Here we look for a crystal among 8 crystals of space group I-42d with a band gap of 2.9 eV, within 0.1 eV, calculating the band gap with HSEsol in the unnamed plane-wave code candidate by candidate. Before these calculations, all structures had been relaxed with r2SCAN.

The mean atomic mass of each candidate is already known and listed below.

| candidate | mean atomic mass (u) |
|---|---|
| Hg2SeS | 128.1 |
| Mg2SeS | 39.9 |
| InAgSe2 | 95.2 |
| GeS2 | 45.6 |
| Cd2SeS | 84.0 |
| SnS2 | 60.9 |
| Zn2SeS | 60.4 |
| CdGeAs2 | 83.7 |

Among crystals of space group I-42d, a higher mean atomic mass has mostly gone with a smaller band gap in earlier results. That is a useful guide for picking the next candidate.

The search starts with CdGeAs2, which gives 0.4 eV. Too low. Moving to a lower mean atomic mass, the next choice is Mg2SeS (39.9 u), which yields 3.8 eV. A linear estimate based on the last two results gives a mean atomic mass of about 51.5 u. Since GeS2 is nearest among those left, at 45.6 u, it is calculated next and gives 3.6 eV. From a straight line through the last two points, the target corresponds to a mean atomic mass of roughly 65.6 u. Among the remaining crystals, SnS2 with 60.9 u comes closest. It gives 2.9 eV. This meets the target: SnS2, with 2.9 eV, found after four runs.